Here the target is a minimum direct gap of 1.013 eV for AlAgSe2 (I-42d), within 0.009 eV, and the quantity we vary is the biaxial strain in the (110) plane. Calculations are done with PBE in VASP 6.6.1. Keep in mind that calculations are available only at -3, -1.5, 0, +1.5 and +3 %, so the answer has to be one of these settings.

The calculation at −1.5 % comes out at 1.151 eV. The value is above the target. With only one point we cannot yet tell the direction, so we try 0 %, which gives 1.106 eV. A straight line through the last two runs reaches the target at about +3.1 %. The nearest available setting is +3 %, which gives 1.016 eV. The result lies within the tolerance, and we are done.

The table below lists all runs described above, in the order in which they were made.

\begin{tabular}{lr}
\hline
strain (\%) & minimum direct gap (eV) \\
\hline
-1.5 & 1.151 \\
0 & 1.106 \\
3 & 1.016 \\
\hline
\end{tabular}